The aim was to find the biaxial strain in the (001) plane at which SrTiNbSnO6 (F-43m) attained a density of 6.042 g/cm³ within 0.010 g/cm³. Calculations were performed with PET-OMAD-S in UPET. Only the settings -1.5, -0.75, 0, +0.75 and +1.5 % were available for the calculations.

A first calculation was performed at -0.75 % and yielded 5.981 g/cm³.

Because stretching a crystal usually lowers its density and the last result was too low, the search proceeded to -1.5 %. This run gave 6.042 g/cm³. The result was accordingly accepted as matching the target of 6.042 g/cm³, and the search was stopped.